# Target formation energy in crystals that contain carbon

The aim is to find which of 11 crystals that contain carbon has a formation energy of 0.4544 eV/atom, within 0.0500 eV/atom. The formation energy is calculated for one candidate at a time with PET-OMAD-S in UPET.

Earlier calculations give the volume per atom for every candidate, as shown in the following table.

```
candidate          volume per atom (Å³)
Ta2NbCN2 (Pm)                     11.49
AuC6 (P6/mmm)                     12.49
B4C3 (R-3m)                        6.26
Nb8C3N3 (C222)                    12.01
Nb4C4N (Cm)                       11.65
ScZr2C3 (I4/mmm)                  12.63
ZrSi5Ge3C3 (P3m1)                 16.12
Ta3NbC4 (C2/m)                    10.96
HfW3C4 (P-43m)                    13.29
Si2GeSn2C3 (R3m)                  15.52
Ge3Sn5C2 (I-4m2)                  22.76
```

In earlier results for crystals that contain carbon, the volume per atom and the formation energy mostly rise together: a larger volume per atom comes with a higher formation energy. This is used to select candidates. The search starts with HfW3C4, which gives 0.2869 eV/atom. To bring the value up, Si2GeSn2C3 is calculated next, with a larger volume per atom of 15.52 Å³. It yields 0.3731 eV/atom. On a linear estimate, the target corresponds to a volume per atom of about 17.62 Å³. Among the candidates not yet tried, ZrSi5Ge3C3 is closest with 16.12 Å³. Its result is 0.2034 eV/atom. Contrary to the expected trend, ZrSi5Ge3C3 moved the value away from the target. The volume per atom is therefore not the only factor, and the search goes on. Since the value is below the target, a crystal with a larger volume per atom is chosen next. This is Ge3Sn5C2 (22.76 Å³), which gives 0.4804 eV/atom. The result matches the target of 0.4544 eV/atom within the tolerance, so this crystal is the one sought.